Among 9 crystals of space group F-43m, we look for one with a minimum direct gap of 1.844 eV, within 0.100 eV, calculating each candidate separately with r2SCAN in VASP 6.6.1. The crystal structures had been relaxed with PBEsol before these calculations. Already available for all candidates is the mean atomic mass, shown in the table.

```
candidate,mean atomic mass (u)
BaNaTiBiO6,51.32
ZnAl4CdO8,29.55
Hf5GeN8,76.94
KLaHfSnO6,57.12
BaSrZrTiO6,46.00
ZnGa4CdO8,41.76
SrCaZrTiO6,36.28
KCaHfNbO6,44.66
ZnIn4CdO8,54.65
```

Among crystals of space group F-43m, a higher mean atomic mass mostly goes with a smaller minimum direct gap, according to earlier results. The search uses this to choose the next candidate.

We start with ZnGa4CdO8, which gives 2.655 eV. Since the value is too high, we turn to ZnIn4CdO8, with a higher mean atomic mass of 54.65 u. The result is 1.790 eV. This crystal meets the target within the tolerance, which ends the search after two runs.